In this example, the pressure is sought at which the mean nearest-neighbour distance of BAs (zinc blende) reaches 2.086 Å, within 0.003 Å. The question is answered by calculations with PET-OMat-S in UPET. Calculations can be run only at the following settings: 0, 4, 8, 12 and 16 GPa.

First, the calculation is run at 16 GPa, giving 2.017 Å. A value that is too low has been obtained. As pressure usually brings the atoms closer together, the next run is made at 8 GPa. This run yields 2.048 Å. The next setting is found with a straight line through the last two runs, which meets the target at about -1.8 GPa. At 0 GPa, the nearest setting available, a value of 2.086 Å is obtained. The result is close enough to the target, 2.086 Å, and no further runs are needed. In total, three runs were made.